# Finding the biaxial strain in the (001) plane for a target volume per atom in Pb2TeSe (P4/mmm)

This search concerns Pb2TeSe (P4/mmm) and its volume per atom. The target is 28.31 Å³, with a tolerance of 0.09 Å³. The setting to vary is the biaxial strain in the (001) plane, and the runs use GFN1-xTB in tblite. The available settings are limited to 0, +1, +2 and +3 %.

At +3 %, the first run gives 30.02 Å³.

The last value was too high. It is known that stretching a crystal usually gives it more volume. We therefore try +2 %. With this setting the result is 29.44 Å³.

The last two runs define a straight line. That line meets the target at about +0.1 %. The next run is at the nearest available setting, 0 %, and gives 28.28 Å³.

This is within the tolerance of the target. The search stops here.